This search determined the strain along [100] under uniaxial stress at which the density of PtRhPb4 (Cmme) equalled 13.130 g/cm³ within 0.007 g/cm³, using MACE-MPA-0 in MACE. At no setting other than -1, 0, +1 and +2 % was a run possible.

Starting at +2 %, the calculation returned 13.080 g/cm³.

It was known that stretching a crystal usually lowers its density. As the value was too low, +1 % was chosen next, and it gave 13.128 g/cm³. The result lay within the tolerance around the target of 13.130 g/cm³, so no further run was made.